I want to find which of 13 crystals of three elements has a density of 9.6 g/cm³, within 0.2 g/cm³. I calculate the density for one candidate at a time with r2SCAN in VASP 6.6.1.

I list the known mean atomic mass of every candidate here:

```
candidate     structure  mean atomic mass (u)
CaAgGe            P-62m                  73.5
NaBO2             I-42d                  16.4
SiGe4C               Cm                  55.1
Zr6Ga2Ni          P-62m                  82.8
Pt2AsN3            P2_1                  84.5
NaV2O4           spinel                  27.0
Nb2AgRu          P4/mmm                  98.7
Ga3AsP2              Cm                  57.7
ZnAuAs     half-Heusler                 112.4
Ge4SnTe5             Cm                 104.7
Si3Ge3Sn4          Imm2                  77.7
Li2LuMg         Heusler                  53.3
Ni2SeS            P-6m2                  57.1
```

From what I have seen before for crystals of three elements, the mean atomic mass and the density tend to rise together. I pick candidates on that basis.

Candidate 1 is NaV2O4. Result: 4.0 g/cm³. That is too low, so next is a crystal with a higher mean atomic mass: Nb2AgRu, at 98.7 u. It gives 9.8 g/cm³. That matches 9.6 g/cm³ within tolerance, so I have my crystal.